Task: among 9 crystals that contain zirconium, find one with a formation energy of -1.0355 eV/atom, within 0.0300 eV/atom. The formation energy is calculated one candidate at a time with PBE+D3(BJ) in VASP.

The mean nearest-neighbour distance of every candidate is known from earlier calculations and listed below.

| candidate | mean nearest-neighbour distance (Å) |
|---|---|
| ZrGePb2O6 (I4mm) | 2.08 |
| ZrHfTa2Se8 (P2/m) | 2.63 |
| ZrHfVTe6 (Cm) | 2.80 |
| Zr3Se2S4 (P-3m1) | 2.60 |
| ZrSnS4 (P2/m) | 2.56 |
| ZrHfTiS6 (R3) | 2.46 |
| ZrHf2TiS8 (P2/m) | 2.49 |
| Zr3HfSe6S2 (Pm) | 2.61 |
| ZrHfTe3Se3 (Pm) | 2.73 |

For crystals that contain zirconium, a larger mean nearest-neighbour distance has mostly come with a higher formation energy in earlier results, and the choice uses this. First up: Zr3Se2S4. Result: -1.5506 eV/atom. Below target, so ZrHfVTe6 is chosen for its larger mean nearest-neighbour distance of 2.80 Å. It yields -0.6360 eV/atom. Linear estimate from the last two results: a mean nearest-neighbour distance near 2.71 Å. Of the remaining candidates, ZrHfTe3Se3, at 2.73 Å, comes nearest. Result: -0.8294 eV/atom. The last two points suggest, on a straight line, a mean nearest-neighbour distance of about 2.66 Å. With 2.63 Å, ZrHfTa2Se8 is the closest remaining choice, giving -1.0348 eV/atom. That matches -1.0355 eV/atom within the tolerance, so this is the crystal.